Identifying a crystal with a specified work function among films that contain silicon

The aim is to find which of 11 films that contain silicon has a work function of 4.247 eV, within 0.080 eV. The work function is calculated for one candidate at a time with r2SCAN in VASP 6.6.1.

The following table gives the mean nearest-neighbour distance of every candidate. These values come from earlier calculations.

```
candidate        crystal structure    film  mean nearest-neighbour distance (Å)
NiSi(100)                     Pmmn   4.4 Å                                 2.30
Ni2PtSi4(11-20)               R-3m   3.7 Å                                 2.26
HfSi(100)                     Pnma  10.3 Å                                 2.55
BaSi2(10-11)                P6/mmm   8.7 Å                                 2.72
Pt2Si(10-10)                 P-62m  11.2 Å                                 2.41
TiSi(100)                     Cmmm   9.0 Å                                 2.63
OsSi(001)                    P2_13   9.6 Å                                 2.37
NiPtSi2(010)                Pmc2_1  17.3 Å                                 2.32
CoPtSi2(001)                  P2_1   9.4 Å                                 2.33
ZrIr2MoSi2(100)             Pmn2_1   7.6 Å                                 2.44
WSi2(0001)                  P6_222   6.6 Å                                 2.51
```

Earlier results for films that contain silicon show that those with a larger mean nearest-neighbour distance mostly have a smaller work function. This was used to guide the choice.

1. The first calculation is for OsSi(001) and gives 4.933 eV.
2. The result is too high, so a crystal with a larger mean nearest-neighbour distance is chosen next: WSi2(0001), with 2.51 Å. It gives 4.282 eV.

The result matches the target of 4.247 eV, so this is the crystal sought. The search took two runs.